The question is which of 11 crystals that contain cobalt reaches a volume per atom of 15.57 Å³, within 0.30 Å³. I compute the candidates one by one with PBE+U in VASP.

I already have the mean atomic mass for every candidate, as listed here.

```
candidate,structure,mean atomic mass (u)
Cs3MgCo2F9,P6_3/mmc,47.46
Y2TiCoO6,P2_1/c,38.06
Co2Te3O9,P6_3/m,46.05
TlCoW2O8,P1,63.25
Co2CuAgF6,P2_1/m,40.33
GdGaCo,Pnma,95.30
Li3CoNi4O8,C2/m,27.66
BaLa2CoO5,P4/mbm,61.56
CoAgSiO4,C222_1,36.98
GdGa4Co,Cmcm,82.51
LiYCo6O8,R3,36.09
```

For crystals that contain cobalt, a higher mean atomic mass has mostly gone with a larger volume per atom in earlier results, and this guided my choice.

The first candidate is GdGaCo, with a volume per atom of 21.07 Å³. To bring the value down, I pick TlCoW2O8, with a lower mean atomic mass (63.25 u), and get 18.34 Å³. A straight line through the last two results puts the target at a mean atomic mass of about 30.73 u. Of the remaining candidates, Li3CoNi4O8 comes nearest (27.66 u), and it gives 8.74 Å³. The last two results, joined by a straight line, suggest a mean atomic mass of about 52.98 u. I take Cs3MgCo2F9 (47.46 u) as the nearest candidate left and get 16.22 Å³. Drawing a straight line through the last two results, I expect the target at a mean atomic mass of about 45.74 u. Co2Te3O9, with 46.05 u, is nearest and gives 15.68 Å³. This is the crystal I was looking for.